**Choice of the biaxial strain in the (001) plane for a given mean nearest-neighbour distance of HfWO4 (Cmmm)**

The aim is to find the biaxial strain in the (001) plane at which HfWO4 (Cmmm) has a mean nearest-neighbour distance of 2.017 Å, to within 0.001 Å. Calculations use r2SCAN in the unnamed code. The available settings are -1.5, -1, -0.5 and 0 %. No other settings can be run.

The first run, at 0 %, gives 2.027 Å. So far the value is too high. We know that stretching a crystal usually moves its atoms apart. The search therefore moves to -0.5 % and obtains 2.024 Å. Drawing a straight line through the last two results gives about -1.67 %. At -1.5 %, the nearest setting, the result is 2.017 Å. The result meets the target of 2.017 Å within the tolerance. The search ends after three runs.

The full list of runs is given below, in run order.

```
strain (%)  mean nearest-neighbour distance (Å)
0                                         2.027
-0.5                                      2.024
-1.5                                      2.017
```